# Control of lattice parameter a in NiRuSi4 (R-3m) by pressure

The objective is a lattice parameter a of 3.83 Å for NiRuSi4 (R-3m), to within 0.01 Å, by adjusting the pressure. Each run is a PBEsol calculation in GPAW 26.7.0. Calculations are available only at the following settings: 0, 2, 4 and 8 GPa.

The starting point is 0 GPa. The result there is 3.87 Å.
The value so far is too high. Since pressure usually shortens the lattice parameters, the next run uses 4 GPa, which gives 3.83 Å.
This is within the tolerance of the target, and the search ends.